Target: minimum direct gap of 3.4 eV, tolerance 0.2 eV, among 10 crystals of space group Cm. Minimum direct gap is computed per candidate, using HSEsol in VASP. All structures were relaxed with PBEsol before these calculations.

Mean atomic mass is already known for all candidates:

```
candidate  mean atomic mass (u)
Zn6Te5Se                  92.44
Sc2SiGeO7                 27.51
Sb6C5O5                   54.41
La2SiGeO7                 44.59
Ge2SnSe3                  83.48
Sc2AlGaN4                 30.33
Y2SiGeO7                  35.50
MgZn3Te4                  91.36
Sc2GaBiO6                 46.46
Ga3AlN4                   36.52
```

Earlier results on crystals of space group Cm show a trend: where mean atomic mass is higher, minimum direct gap is mostly smaller. Candidates are chosen with this in mind.

The first crystal calculated is Sb6C5O5, with a minimum direct gap of 0.6 eV.

Result too low. Next candidate Sc2SiGeO7, mean atomic mass 27.51 u, lower than before. Result 6.6 eV.

Line through the last two results: mean atomic mass ≈ 41.86 u. Nearest candidate left is La2SiGeO7 at 44.59 u. It gives 6.0 eV.

Result too high. Next candidate Sc2GaBiO6, mean atomic mass 46.46 u, higher than before. Result 3.4 eV.

This crystal meets the target within tolerance. The search stops here.